Suppose we need the density of PtW3 (Pm-3n) to be 20.263 g/cm³, within 0.040 g/cm³. Calculations with PET-OMAD-S in UPET tell us which biaxial strain in the (001) plane achieves this. Calculations are available only at the following settings: -1, 0, +1 and +2 %.

The first run, at 0 %, gives 20.001 g/cm³. With the result too low, we can rely on a simple physical fact: stretching a crystal usually lowers its density. The setting that this suggests next is -1 %, and it gives 20.280 g/cm³. With that, the target is met within the tolerance, and the search ends. For reference, an interpolation between the runs gives about -0.94 % for exactly 20.263 g/cm³.